**Locating a crystal with a specified minimum direct gap among crystals of four elements**

Among 10 crystals of four elements, a crystal with a minimum direct gap of 3.49 eV, within 0.10 eV, was sought. Candidates were calculated one after another with PW91 in GPAW 26.7.0. The crystal structures had been relaxed with PBEsol before these calculations were made.

The mean atomic mass of each candidate was already known and is listed in the following table.

| candidate | mean atomic mass (u) |
|---|---|
| TiSnPb2O6 (I4mm) | 67.70 |
| HfTiGe2O8 (Pm) | 41.63 |
| AlGaInSb3 (Imm2) | 96.13 |
| Hg3PbTe2Se2 (Cm) | 152.76 |
| Sr2HfTiO6 (Amm2) | 49.76 |
| AlGa2InSb4 (Pmm2) | 96.04 |
| GaTlBi2O6 (P-6m2) | 78.81 |
| KTi2BiO6 (Pmm2) | 43.98 |
| TiSnPb2O6 (P4/mmm) | 67.70 |
| Cd3PbTe2Se2 (Cm) | 119.70 |

Earlier results for crystals of four elements showed that those with a higher mean atomic mass mostly had a smaller minimum direct gap, and this guided the choice of candidates.

Starting with GaTlBi2O6, the minimum direct gap was found to be 1.96 eV. Since the result was too low, the next candidate was chosen with a lower mean atomic mass. This was HfTiGe2O8 (41.63 u), which gave 3.55 eV. This crystal therefore matched the target of 3.49 eV, and the search was complete after two runs.